**Finding a target band gap among crystals of space group P2/c**

Which of 10 crystals of space group P2/c has a band gap of 0.420 eV, within 0.100 eV? The band gap is calculated with PBEsol in ABINIT 10.8.3, one candidate at a time. For each candidate, the volume per atom is known from earlier work. The table collects these results.

```
candidate,volume per atom (Å³)
NbInO4,12.05
YTaSe4,24.20
TaAlO4,9.99
TaInO4,12.04
YTaO4,12.04
YTaS4,21.05
TaGaO4,10.57
NbGaO4,10.58
ScNbO4,11.49
NbAlO4,9.99
```

Earlier work on crystals of space group P2/c shows a trend. A larger volume per atom mostly comes with a smaller band gap. The next candidate is chosen with this in mind.

First comes TaAlO4. Its result is 3.755 eV. The result is too high. We turn to a larger volume per atom and choose YTaSe4 (24.20 Å³). It yields 0.486 eV. This meets the target of 0.420 eV, so the search ends here.